Biaxial strain in the (001) plane needed to reach a target density in RhRu5 (Pmm2)

At which biaxial strain in the (001) plane does the density of RhRu5 (Pmm2) reach 12.028 g/cm³, within 0.020 g/cm³? This is answered here by calculations with PET-OMat-S in UPET. Keep in mind that runs exist only for -1, 0, +1 and +2 %, so the answer must be one of these settings.

At 0 %, the starting point, the result is 12.195 g/cm³.

Because stretching a crystal usually lowers its density, a result that is too high tells us which side to search on. The next run uses +1 % and gives 12.029 g/cm³.

This meets the target within the tolerance, and the search stops after two runs.